## The biaxial strain in the (0001) plane required for a chosen Debye temperature in MgGeN2 (R3m)

Our task is to locate the biaxial strain in the (0001) plane that brings the Debye temperature of MgGeN2 (R3m) to 575.44 K, within 0.50 K, by means of PBEsol calculations in Quantum ESPRESSO 7.5. Only the settings -1.5, -0.75, 0, +0.75 and +1.5 % may be used for runs. Intermediate values are not accessible.

We begin at 0 %, which yields 582.95 K.
This value is too high. One run alone cannot show which way to go, so we next calculate at +1.5 %, with the result 575.66 K.
This value is close enough to 575.44 K, and the search is complete after two runs.